We are looking for a crystal among 8 crystals of space group R3m with a density of states near the Fermi level of 0.205 states/eV per atom, give or take 0.010 states/eV per atom. Each candidate is calculated in turn with LDA in SIESTA 5.4.2. The structures used here come from an earlier relaxation with rev-vdW-DF2. We already have the mean atomic mass for each candidate, so we list it here:

```
candidate    mean atomic mass (u)
Si3SnC6                        28
Si5SnC4                        31
Si3PbC6                        36
Si3C2                          22
Ti2Si3Sn2C3                    45
AlCuPBr                        50
Si3GeC6                        23
SiPbSe3                        94
```

To choose among the candidates, we lean on earlier results for crystals of space group R3m. In those, a higher mean atomic mass mostly came with a higher density of states near the Fermi level.

First up is Si3C2, with a density of states near the Fermi level of 0.155 states/eV per atom. That is too low. The next candidate, Si3SnC6, has a higher mean atomic mass (28 u) and gives 0.208 states/eV per atom. This crystal meets the target of 0.205 states/eV per atom within the tolerance, and the search ends.